At which strain along [001] under uniaxial stress does the mean nearest-neighbour distance of HfC (rock salt) reach 2.25 Å, within 0.01 Å? We answer this with PBE calculations in the unnamed code. Only the settings -3, -2, -1 and 0 % are admissible for the calculations.

At 0 %, the initial calculation yields 2.33 Å. The value obtained so far is too high. It is known that stretching a crystal usually moves its atoms apart, so the search moves to -2 % and obtains 2.28 Å. A straight line through the last two runs reaches the target at about -3.2 %. The nearest available setting, -3 %, gives 2.26 Å. This lies within the tolerance, and the search ends after three runs.